Screening crystals that contain germanium for a given effective hole mass

Among 12 crystals that contain germanium, one with an effective hole mass of 2.992 mₑ within 0.090 mₑ is sought. Each candidate is calculated separately using PBE in CP2K.

For each candidate, the band gap is already known from earlier calculations and is shown in the table.

\begin{tabular}{lrr}
\hline
candidate & structure & band gap (eV) \\
\hline
Sc2GeSe4 & I-4m2 & 0.50 \\
Ge2SnS2O4 & P1 & 1.45 \\
Si4GeC5 & I-4 & 1.71 \\
ZrPtGe & half-Heusler & 1.25 \\
Hf4Ti2SiGeO16 & Pmmm & 1.48 \\
MgGeO2 & Pm & 1.18 \\
NaLi3Ge8N12 & Cm & 2.48 \\
BaSi3GeO9 & P-6c2 & 3.88 \\
HfSiGeSnO8 & Pmmm & 1.08 \\
ZnGe2O5 & Cmcm & 1.01 \\
ZrGeO4 & P-42\_1m & 2.19 \\
Cs2Ge2Br3Cl3 & P-4m2 & 0.91 \\
\hline
\end{tabular}

For crystals that contain germanium, earlier results indicate that the effective hole mass is mostly larger when the band gap is larger. This rule guided the next choice.

The search begins with MgGeO2, which gives 2.573 mₑ. The value is below the target, and Hf4Ti2SiGeO16, with a larger band gap of 1.48 eV, is tried next. It gives 1.861 mₑ. For Hf4Ti2SiGeO16, the result moved away from the target despite the rule of thumb. This indicates that band gap alone is not decisive. Because the result is too low, NaLi3Ge8N12 is calculated next, as its band gap of 2.48 eV is larger. It gives 2.946 mₑ. Since the result agrees with 2.992 mₑ, this crystal is the one that was looked for.